**Searching among crystals of space group P4/mmm for a wanted c-axis lattice thermal conductivity at 300 K**

Which of 12 crystals of space group P4/mmm has a c-axis lattice thermal conductivity at 300 K of 23 W/(m K), within 1 W/(m K)? We calculate the c-axis lattice thermal conductivity at 300 K one candidate at a time with PBEsol in VASP. Earlier calculations give the following values of Debye temperature for the candidates:

<table>
<tr><th>candidate</th><th>elastic Debye temperature (K)</th></tr>
<tr><td>CsMg4P3</td><td>317.1</td></tr>
<tr><td>Li4SeS</td><td>461.6</td></tr>
<tr><td>Na2BrCl</td><td>253.6</td></tr>
<tr><td>LuBi2IO4</td><td>276.4</td></tr>
<tr><td>SrCaS2</td><td>386.0</td></tr>
<tr><td>YBi2ClO4</td><td>297.8</td></tr>
<tr><td>LuBi2BrO4</td><td>282.1</td></tr>
<tr><td>K2PtCl4</td><td>167.3</td></tr>
<tr><td>Na4SeS</td><td>308.0</td></tr>
<tr><td>Mg3BN3</td><td>650.1</td></tr>
<tr><td>GaAlN2</td><td>890.3</td></tr>
<tr><td>CsCd4P3</td><td>203.0</td></tr>
</table>

Among crystals of space group P4/mmm, a higher Debye temperature has mostly gone with a higher c-axis lattice thermal conductivity at 300 K in earlier results, and this guides which candidate we try.

For LuBi2BrO4, the first crystal calculated, the c-axis lattice thermal conductivity at 300 K is 1 W/(m K). Because the result is too low, GaAlN2 is calculated next. Its Debye temperature of 890.3 K is higher, and it yields 22 W/(m K). This is the crystal we were looking for, so the search ends here.